**Finding the biaxial strain in the (001) plane that gives ZrHfTi2O8 (Cm) a chosen density**

The density of ZrHfTi2O8 (Cm) is to be brought to 5.42 g/cm³, within 0.01 g/cm³, by choosing the biaxial strain in the (001) plane. PBEsol calculations in SIESTA are used. Calculations are available only at -2.4, -1.6, -0.8 and 0 %.

The first run, at 0 %, gives 5.35 g/cm³. So far the value was too low. The search moved to -1.6 % because stretching a crystal usually lowers its density. This run gave 5.42 g/cm³. The result lies within the tolerance. No further runs were needed.